Calculations with HSE06 in the unnamed code locate the share of Nb replaced by V that brings the lattice parameter b of Nb2O5 (C2/c) to 4.8714 Å, within 0.0010 Å. Values exist only at 0, 5, 8.33 and 12.5 %, with no intermediate settings.

At 5 % the result is 4.8789 Å. To learn which way lowers the value, which is too high, a second run at 12.5 % follows, with 4.8647 Å. A linear estimate places the target at about 9.0 %. The run at the nearest setting, 8.33 %, yields 4.8716 Å. The target is reached at 8.33 %, with 4.8716 Å, after three runs.